A search among crystals of three elements for a chosen band gap

Of 9 crystals of three elements, the aim was to identify one with a band gap of 1.00 eV, to within 0.10 eV. The band gap was obtained with mBEEF in VASP, candidate by candidate.

The mean atomic mass of each candidate was already known and is listed in the following table.

| candidate | structure | mean atomic mass (u) |
|---|---|---|
| HfVO4 | P-42_1m | 48.90 |
| AlCuS2 | I-42d | 38.66 |
| TiCo2Ge | Heusler | 59.59 |
| NbAl3Mo4 | P4/mmm | 69.71 |
| Al10WMo | P312 | 45.80 |
| Al2W3Mo3 | R32 | 111.67 |
| GaAl3As4 | P-43m | 56.29 |
| Si6Ge5C | P31m | 45.31 |
| Mg4ClF7 | Pm | 22.14 |

Among crystals of three elements, earlier results had shown that a higher mean atomic mass was mostly accompanied by a smaller band gap. I used this to choose the next candidate.

First, Al10WMo was calculated, with a result of 0.00 eV. Since the result was too low, the next candidate was chosen with a lower mean atomic mass. This was AlCuS2 (38.66 u), which gave 2.53 eV. A straight line through the last two results gave about 42.98 u for the mean atomic mass at the target. The candidate left closest to this was Si6Ge5C, at 45.31 u, and it gave 0.64 eV. The search ended without a match. Based on the results and the rule that guided the search, the wanted crystal should have had a mean atomic mass between 38.66 u and 45.31 u, but none of the untried candidates fell in that range. The closest result was that of Si6Ge5C, at 0.64 eV.